Calculations with PET-OMAD-S in UPET 0.3.1 are used to find the biaxial strain in the (001) plane at which the mean nearest-neighbour distance of Si3Ge4Sn (Amm2) comes to 2.424 Å, allowing a deviation of 0.001 Å. Calculations can be performed only at the following settings: -1.2, 0, +1.2 and +2.4 %.

At -1.2 %, the starting point, the result is 2.415 Å. The value obtained so far is too low. Since stretching a crystal usually moves its atoms apart, the next run is made at +1.2 %, which gives 2.433 Å. A straight line through the last two runs reaches the target at about 0.0 %. The nearest available setting is 0 %, which gives 2.424 Å. This value lies within the tolerance, so no further runs are needed.

For reference, every run is collected below in the order of execution.

```
strain (%)  mean nearest-neighbour distance (Å)
-1.2                                      2.415
1.2                                       2.433
0                                         2.424
```